# The formation energy of crystals that contain lutetium: looking for a target value

Which of 12 crystals that contain lutetium has a formation energy of -0.8928 eV/atom, within 0.1000 eV/atom? To find out, the formation energy was calculated for one candidate after another with PBE in VASP. For each candidate, the known mean atomic mass is shown in the table below.

```
candidate,structure,mean atomic mass (u)
Lu2Zn3In3,Pmm2,111.3
CaLu2Ga8Co3,Immm,80.3
LuAl3O6,R3,35.2
LuFeBiO,P4/nmm,113.9
LuScTi2O6,P-3m1,41.2
Lu2FeAs2,Cmc2_1,111.1
LuMn5Sn,Pnma,81.2
La5LuO9,P3m1,67.6
Lu4CdNi,F-43m,145.2
LuNi4As2,P4_2/mnm,79.9
LuScBiSb,R3m,137.7
Lu5Cr6In11,Amm2,111.4
```

Previous results indicate that, for crystals that contain lutetium, those with a higher mean atomic mass tend to have a higher formation energy as well. I used this to select the candidates. For the first candidate, LuFeBiO, the formation energy is -1.4969 eV/atom. The value is below the target, so the next candidate has a higher mean atomic mass. This is LuScBiSb (137.7 u), which gives -0.8387 eV/atom. This is close enough to -0.8928 eV/atom to meet the tolerance, so this crystal is the one that was wanted.